Calculations with LDA in VASP 6.6.1 are used to find which of 8 crystals of space group I-42m has an effective electron mass of 0.18 mₑ, within 0.03 mₑ. They are made for one candidate at a time. We begin from the minimum direct gap of the candidates, available from earlier calculations and listed below.

| candidate | minimum direct gap (eV) |
|---|---|
| NaAg2AsS4 | 0.937 |
| NaAg2SbS4 | 0.532 |
| SrCaHf2O6 | 4.154 |
| ScAl2BiO6 | 2.688 |
| YScAl2O6 | 2.949 |
| NaAg2PS4 | 1.957 |
| NaNbAg2S4 | 0.866 |
| SrCaPb2O6 | 0.326 |

In earlier results for crystals of space group I-42m, the crystals whose minimum direct gap is larger mostly have an effective electron mass that is larger. This trend guides the choice.

First we calculate ScAl2BiO6, which gives 0.30 mₑ. This is too high, so the next candidate should have a smaller minimum direct gap: NaAg2PS4, with a minimum direct gap of 1.957 eV. It gives 0.24 mₑ. By a linear estimate the target should lie at a minimum direct gap of about 1.226 eV. No remaining candidate is closer than NaAg2AsS4, at 0.937 eV, and its result is 0.18 mₑ. This crystal is therefore the one we were looking for.